### A target bulk modulus among crystals of space group C2/m that contain molybdenum

We searched 10 crystals of space group C2/m that contain molybdenum for a bulk modulus of 218.49 GPa (tolerance 10.00 GPa), calculating one candidate after another with MACE-MPA-0 in MACE. From earlier calculations, the candidates have the following volumes per atom:

| candidate | volume per atom (Å³) |
|---|---|
| W2Mo5 | 15.78 |
| Zr2NbMoC4 | 11.89 |
| TiTaMo2 | 16.41 |
| W2MoSi6 | 13.53 |
| Nb2Mo4N3 | 12.72 |
| CrW3Mo2N6 | 9.76 |
| VMoSn2S8 | 21.86 |
| HfMo3N4 | 10.64 |
| WMo3 | 15.76 |
| Zr2HfMoS8 | 22.29 |

Among earlier results for crystals of space group C2/m that contain molybdenum, those with a larger volume per atom mostly have a lower bulk modulus, which guides the choice here. Starting with W2Mo5, we obtain 327.04 GPa. The result is above the target, so we moved to VMoSn2S8, whose volume per atom is larger at 21.86 Å³. It gives 37.03 GPa. Since the value falls short, we chose TiTaMo2, with a smaller volume per atom of 16.41 Å³, and obtained 214.02 GPa. So this is the one, and the search is complete after three runs.